# Finding the right strain along [001] under uniaxial stress for a chosen transverse strain in IrSi2 (fluorite)

The task is to find the strain along [001] under uniaxial stress at which IrSi2 (fluorite) has a transverse strain of 1.118 %, within 0.100 %, using PBEsol calculations in VASP. The search is confined to -2.4, -1.2, +1.2 and +2.4 %, as these are the only settings at which runs can be made.

At +1.2 %, the starting point, the result is -0.577 %. The result so far is too low, and physics points the way: a crystal that is stretched in one direction usually shrinks across it. Moving accordingly to -2.4 % gives 1.128 %.

That meets the target within the tolerance, so no further runs are needed. Strictly, interpolation between the runs suggests 1.118 % is hit at about -2.38 %.